Target: a density of 4.6 g/cm³, within 0.2 g/cm³, among 13 crystals of space group Pmm2. Each candidate is calculated in turn with rev-vdW-DF2 in VASP.

Each candidate's mean atomic mass is already available, as listed below.

| candidate | mean atomic mass (u) |
|---|---|
| FeNiTeSe | 80.28 |
| FeCoPI | 68.16 |
| Mg2CdSnS4 | 51.00 |
| VCuTeSe | 80.26 |
| Nb3MoS8 | 52.60 |
| AlB3As4 | 44.89 |
| TaW3Se8 | 113.69 |
| Cr2TeI2O | 83.57 |
| AlGaSbP | 62.36 |
| GaB3Sb2N2 | 46.71 |
| SnPbO2 | 89.48 |
| SiSnPbC | 91.50 |
| B5Sb3N8 | 33.21 |

The choice is guided by earlier results for crystals of space group Pmm2: where the mean atomic mass is higher, the density is mostly higher as well.

The search begins with SnPbO2, at 7.7 g/cm³. Too high, so we move to a lower mean atomic mass: GaB3Sb2N2, with 46.71 u, gives 4.7 g/cm³. The result is within tolerance, and the search ends with this crystal after two runs.